# Which of the films with (111) faces has the wanted electron affinity

Which of 11 films with (111) faces has an electron affinity of 1.02 eV, within 0.20 eV? The electron affinity is calculated for one candidate at a time with HSE06 in VASP. All structures were taken after a relaxation with PBEsol.

Previous calculations supply the following values of band gap:

```
candidate      crystal structure                               film  band gap (eV)
CaF2(111)               fluorite                              6.2 Å            8.5
Cs2TiCl6(111)              Fm-3m                             11.8 Å            3.7
Si3Cl(111)                     –   9 Å, H-capped, Cl at the surface            1.6
Ge3Cl(111)                     –  10 Å, H-capped, Cl at the surface            1.0
Ag2O(111)                  Pn-3m                              5.4 Å            1.7
Li2Se(111)          antifluorite                             17.2 Å            4.0
Sr3Cl2F4(111)                  –            10 Å, Cl at the surface            6.9
Si3Br(111)                     –   9 Å, H-capped, Br at the surface            1.6
Si(111)                  diamond                    6.3 Å, H-capped            2.1
Cs2GeCl6(111)              Fm-3m                              5.9 Å            3.9
Ge3Br(111)                     –  10 Å, H-capped, Br at the surface            1.0
```

Previous work on films with (111) faces shows that their band gaps and electron affinities mostly move in opposite directions, which guides the selection. For Sr3Cl2F4(111), calculated first, the result is 2.69 eV. The last value is too high. A larger band gap points to CaF2(111), at 8.5 eV, which gives 1.15 eV. With a value this close to the target of 1.02 eV, this crystal is the answer, found after two runs.